## Selecting from crystals that contain indium by effective electron mass

The candidates are 8 crystals that contain indium. The goal is an effective electron mass of 0.55 mₑ, within 0.02 mₑ. Each candidate is calculated separately with PW91 in ABINIT. Structure relaxation was done in a separate step with PBEsol. Earlier calculations give the band gap for every candidate. They are listed below.

```json
[
  {"candidate": "YScInN3 (P3m1)", "band gap (eV)": 1.188},
  {"candidate": "ScInN2 (R-3m)", "band gap (eV)": 1.923},
  {"candidate": "ScAlInN3 (P3m1)", "band gap (eV)": 1.734},
  {"candidate": "AlInO3 (R3c)", "band gap (eV)": 2.467},
  {"candidate": "ScGaInN3 (P3m1)", "band gap (eV)": 1.637},
  {"candidate": "AlIn3As2P2 (Cm)", "band gap (eV)": 0.613},
  {"candidate": "RbInH8N4 (P4/n)", "band gap (eV)": 2.514},
  {"candidate": "ScIn2N3 (P3m1)", "band gap (eV)": 0.769}
]
```

For crystals that contain indium, earlier results show a trend. Where the band gap is larger, the effective electron mass is mostly larger. The choice of candidates follows this trend.

The first calculation is for ScInN2. The effective electron mass is 0.71 mₑ. This result is too high. The next candidate therefore has a smaller band gap. It is YScInN3, with a band gap of 1.188 eV. Its result is 0.47 mₑ. A linear estimate from the last two results points to a band gap of about 1.433 eV. The closest remaining candidate is ScGaInN3, with 1.637 eV. Its result is 0.37 mₑ. The result for ScGaInN3 moved away from the target, against the rule of thumb. So the band gap is not all that counts. The search continues. Since the value is too low, the next crystal needs a larger band gap. ScAlInN3 has a band gap of 1.734 eV. Its calculated value is 0.54 mₑ. Its result matches the target of 0.55 mₑ within the tolerance. This crystal is the one sought.